Among 13 films that contain silver, the one with an ionisation energy of 4.920 eV, within 0.070 eV, was sought by calculating one candidate after another with r2SCAN in VASP. The geometries were taken from an earlier relaxation with PBEsol.

For each candidate, the band gap is already known from previous calculations and is shown below.

| candidate | crystal structure | film | band gap (eV) |
|---|---|---|---|
| AgCl(001) | rock salt | 5.4 Å | 1.86 |
| AgBr(11-20) | wurtzite | 17.4 Å | 1.80 |
| AlAgSeS(010) | Cc | 4.1 Å | 2.95 |
| AgHF2(11-20) | R-3m | 9.3 Å | 2.18 |
| Ag2GeS3(100) | Cmc2_1 | 11.7 Å | 1.44 |
| CuAgS(010) | Cmcm | 13.5 Å | 0.45 |
| TaAgO3(11-20) | R-3c | 8.2 Å | 2.16 |
| AgAuSe2(010) | – | 8 Å, Ag at the surface | 0.28 |
| InAgSe2(100) | P4/nmm | 7.9 Å | 0.18 |
| Ag2O(111) | – | 11 Å, O at the surface | 0.61 |
| Li3Ag2Br5(001) | – | 14 Å, Ag at the surface | 1.67 |
| CsAgCl2(001) | – | 11 Å, Ag at the surface | 3.34 |
| BaAlAgH6(110) | F-43m | 10.8 Å | 1.01 |

Earlier results for films that contain silver show that those with a larger band gap mostly have a higher ionisation energy, and this guided the choice of candidates.

The search begins with TaAgO3(11-20), which gives an ionisation energy of 5.951 eV. Being too high, the result leads to Ag2O(111), a candidate with a smaller band gap of 0.61 eV. Its calculation gives 5.075 eV. A straight line through the last two results puts the target at a band gap of about 0.34 eV. Of the candidates left, AgAuSe2(010) comes nearest, at 0.28 eV, and it gives 4.559 eV. The two most recent results, joined by a straight line, point to a band gap near 0.51 eV, and CuAgS(010), with 0.45 eV the closest of those left, gives 4.929 eV. This is the crystal that was sought, and the search ends here.